Which of 12 films with (11-20) faces that contain tin has a surface energy of 1.068 J/m², within 0.040 J/m²? The surface energy is calculated for one candidate at a time, with MACE-MPA-0 in MACE 0.3.16.

Listed below, for each candidate, is the mean nearest-neighbour distance as obtained in earlier calculations.

\begin{tabular}{lrrr}
\hline
candidate & crystal structure & film & mean nearest-neighbour distance (Å) \\
\hline
CaZrCu2Sn2(11-20) & R3m & 9.0 Å & 2.70 \\
SnGeSiC(11-20) & R3m & 7.5 Å & 2.05 \\
ScTaPd2Sn2(11-20) & R3m & 6.7 Å & 2.65 \\
SnPb4Te2Se3(11-20) & R3m & 4.5 Å & 2.89 \\
Hf2CoAuSn2(11-20) & R3m & 6.6 Å & 2.61 \\
CoCuSn2(11-20) & P-3m1 & 7.9 Å & 2.54 \\
SnPb2Se3(11-20) & P-3m1 & 4.3 Å & 2.81 \\
AlAuSn2(11-20) & P-3m1 & 6.8 Å & 2.77 \\
SnC(11-20) & P3m1 & 5.4 Å & 1.90 \\
Si3GeSnC3(11-20) & R3m & 6.7 Å & 1.97 \\
SnPbTeS(11-20) & R3m & 11.0 Å & 2.80 \\
InNiAuSn(11-20) & P3m1 & 8.4 Å & 2.60 \\
\hline
\end{tabular}

Among films with (11-20) faces that contain tin, a larger mean nearest-neighbour distance has mostly been found together with a lower surface energy in earlier results, and the selection was guided accordingly.

For the first candidate, AlAuSn2(11-20), a value of 0.508 J/m² is found. A crystal with a smaller mean nearest-neighbour distance is required, as the last value is too low. CoCuSn2(11-20), whose mean nearest-neighbour distance is 2.54 Å, yields 1.004 J/m². Since the value is too low, a candidate with a smaller mean nearest-neighbour distance is chosen. SnGeSiC(11-20) (2.05 Å) gives 0.939 J/m². The result for SnGeSiC(11-20) has moved away from the target, against the rule of thumb, so the mean nearest-neighbour distance is not all that counts. The search is continued. A crystal with a smaller mean nearest-neighbour distance is required, as the last value is too low. Si3GeSnC3(11-20), whose mean nearest-neighbour distance is 1.97 Å, yields 1.041 J/m². The target 1.068 J/m² is thereby met, so this crystal was taken as the one looked for.